We ask what biaxial strain in the (001) plane brings the strain normal to the plane of CoNi2PtSi4 (Pm) to 2.02 %, allowing a deviation of 0.20 %. The answer is sought through calculations with PBEsol in VASP 6.6.1. Only the settings -2, -1, +1 and +2 % are open to calculation, which means that the value in question has to be located within this fixed set.

A first calculation at +2 % yields -1.91 %. It is known that a crystal that is stretched in a plane usually gets thinner across it. With the current value too low, this fixes the side on which the search must continue, and the run with -1 % returned 0.97 %.

A straight line through the last two runs reaches the target at about -2.1 %. The nearest available setting is -2 %, which gives 1.97 %. This lies within the tolerance, and the search ends here.